We run GPAW with HSE06@PBE at several values of the biaxial strain in the (0001) plane until the minimum direct gap of Na3TaNb2O9 (P-3m1) lies within 0.008 eV of 3.698 eV. The structures come from a prior relaxation with PBE. Runs are possible only at 0, +1, +2 and +3 %, and the search therefore stays within this set.

Starting at 0 %, we find 3.865 eV.
With the first setting at the edge of the range and its value too high, the search has only one direction to go. It proceeds to +2 %, which gives 3.753 eV.
From a linear estimate through the last two points, the target lies at about +3.0 %. At the nearest setting, +3 %, we find 3.699 eV.
The value falls within the tolerance. We stop the search.